For 10 crystals that contain oxygen, r2SCAN+D3(BJ) calculations in VASP 6.6.1 determine the effective hole mass one crystal at a time until one matches 1.44 mₑ within 0.20 mₑ.

The following table lists the minimum direct gap for each candidate, taken from earlier calculations.

```
candidate	structure	minimum direct gap (eV)
MgH2O2	P-3m1	5.371
ZnSn3O4	Pmm2	1.900
Bi2O3	Fd-3m	3.039
AgNO2	Imm2	1.735
HO	P4_12_12	5.125
AuHO	Aem2	0.687
MgSn3O4	P4mm	2.012
Si3GeO8	P3	5.459
LiLa4AuO8	Cmmm	2.083
CdSnO2	P4mm	1.228
```

This trend holds for crystals that contain oxygen in earlier results: as the minimum direct gap gets larger, the effective hole mass mostly gets larger. It guides which candidate comes next.

AuHO comes first and gives an effective hole mass of 0.40 mₑ. That is too low, so the next candidate has a larger minimum direct gap: AgNO2, at 1.735 eV. It gives 1.61 mₑ. That matches the target of 1.44 mₑ within the tolerance, and the search ends after two runs.